The question was which of 12 films that contain aluminium has a minimum direct gap of 0.771 eV, within 0.100 eV. The minimum direct gap was calculated with PBE in VASP, for one candidate at a time.

Earlier calculations have already provided the mean nearest-neighbour distance of every candidate. These values are listed here:

| candidate | crystal structure | film | mean nearest-neighbour distance (Å) |
|---|---|---|---|
| Al2Ga2PN3(11-20) | P3m1 | 6.6 Å | 1.920 |
| InAlSb2(11-20) | R3m | 11.4 Å | 2.730 |
| ZnAlInS4(11-20) | R3m | 9.9 Å | 2.347 |
| Al2InSb2As(010) | Cm | 4.4 Å | 2.550 |
| AlIn2SbP2(010) | Imm2 | 4.3 Å | 2.488 |
| Al4GaP5(11-20) | R3m | 7.8 Å | 2.348 |
| AlGaO3(100) | C2/m | 17.7 Å | 1.863 |
| InAlN2(110) | I-42d | 8.4 Å | 1.929 |
| Al2In3Sb3As2(100) | Imm2 | 6.7 Å | 2.669 |
| LiAlO2(11-20) | R-3m | 5.6 Å | 1.853 |
| AlBN2(010) | Cm | 5.4 Å | 1.566 |
| AlGaSbAs(11-20) | R3m | 6.4 Å | 2.532 |

The candidates were chosen with the help of earlier results for films that contain aluminium, in which a larger mean nearest-neighbour distance mostly goes together with a smaller minimum direct gap.

First, AlBN2(010) was calculated, with a result of 2.221 eV.

Too high a result was obtained, and the next candidate, ZnAlInS4(11-20), was picked for its larger mean nearest-neighbour distance of 2.347 Å. Its result is 1.311 eV.

To bring the result down, AlGaSbAs(11-20) was taken next, as its mean nearest-neighbour distance of 2.532 Å is larger. It gave 0.378 eV.

The last two results, joined by a straight line, reach the target at a mean nearest-neighbour distance of about 2.454 Å. The candidate nearest to this, AlIn2SbP2(010) (2.488 Å), gave 0.865 eV.

The tolerance is met, so this is the crystal that was being looked for.